At what biaxial strain in the (0001) plane does the mean nearest-neighbour distance of Ga4TeSe3 (P3m1) reach 2.467 Å, within 0.001 Å? Calculations with PET-MAD-S 1.6+D3(BJ) in UPET 0.3.1 are used to answer this. Calculations are available only at -3, -2, -1 and 0 %.

The first run, at -2 %, gives 2.460 Å.

Given that stretching a crystal usually moves its atoms apart and that the present value is too low, the next run uses 0 %. Its result is 2.473 Å.

The last two runs, joined by a straight line, point to about -0.9 %. At -1 %, the nearest available setting, the result is 2.467 Å.

The result lies within the tolerance, so the search stops here.